Which of 13 crystals that contain lead had a volume per atom of 18.73 Å³, within 1.00 Å³? To find out, we calculated the volume per atom of one candidate at a time, using PBE in VASP. To guide the search, we used the mean atomic mass, which was already known for all candidates. The table below gives it.

| candidate | mean atomic mass (u) |
|---|---|
| PbO2 (Pbcn) | 79.73 |
| HfPb3I3 (Pm-3m) | 168.68 |
| Ba3Pb2 (Pm-3m) | 165.28 |
| PbSe2I2 (I4/mmm) | 123.79 |
| ZnPb2N2 (I4/mmm) | 101.56 |
| PbTe (P-3m1) | 167.40 |
| CaPb2 (R-3m) | 151.49 |
| SiPb (rock salt) | 117.64 |
| PbTe (P6_3/mmc) | 167.40 |
| LiRuPb (P-6m2) | 105.07 |
| TaPbO4 (P1) | 75.36 |
| WPb3 (P6_3/mmc) | 201.36 |
| ScPb (P-1) | 126.08 |

Our choice was guided by earlier results for crystals that contain lead. In those, a higher mean atomic mass had mostly come with a larger volume per atom.

1. Our first calculation was for PbSe2I2, which gave 34.73 Å³.
2. Since the value was too high, the next candidate needed a lower mean atomic mass. We took TaPbO4 (75.36 u), which gave 14.05 Å³.
3. A straight line through the last two results put the target at a mean atomic mass of about 86.32 u. Of the candidates left, PbO2 came nearest (79.73 u), and it gave 14.37 Å³.
4. This was too low, so next we chose a crystal with a higher mean atomic mass: ZnPb2N2, whose mean atomic mass is 101.56 u. It gave 19.32 Å³.

The value lay within the tolerance, so this crystal was the one, and the search was complete after four runs.